## Mean nearest-neighbour distance of Sc2TiAgN4 (P-6m2) as a function of biaxial strain in the (0001) plane

The aim is to establish the biaxial strain in the (0001) plane for which the mean nearest-neighbour distance of Sc2TiAgN4 (P-6m2) lies within 0.0007 Å of 2.0381 Å. To this end, runs at several settings were made with PBEsol in GPAW. It should be understood that results can be obtained solely at -1.5, -1, -0.5 and 0 %.

At -1 %, the starting point, the result is 2.0337 Å.

At this stage the result is too low. It is known that stretching a crystal usually moves its atoms apart, and the search therefore moves to -0.5 %, where the value is 2.0386 Å.

This result agrees with the target of 2.0381 Å within the tolerance, and the search ends after two runs.

Exactly 2.0381 Å would, on interpolation between the runs, correspond to a setting of about -0.551 %.